## Tuning the minimum direct gap of ZnBeTeS (Cm) by biaxial strain in the (001) plane

To determine the biaxial strain in the (001) plane that gives ZnBeTeS (Cm) a minimum direct gap of 2.160 eV (within 0.010 eV), I performed calculations with SCAN in GPAW 26.7.0. Before these calculations, I relaxed the structures with a different method, r2SCAN. The available data are limited to the settings -1.6, -0.8, 0, +0.8 and +1.6 %.

At −0.8 %, the starting point, the result is 2.093 eV.

As the value is too low and its dependence on the setting is not yet known, I made a second run at −1.6 %. It gives 2.003 eV.

On a linear estimate from the last two runs, the target lies at about −0.20 %. The next run was therefore at 0 %, which is as close as the settings allow, and it gives 2.158 eV.

With this result inside the tolerance, no further runs are needed. The search took three runs.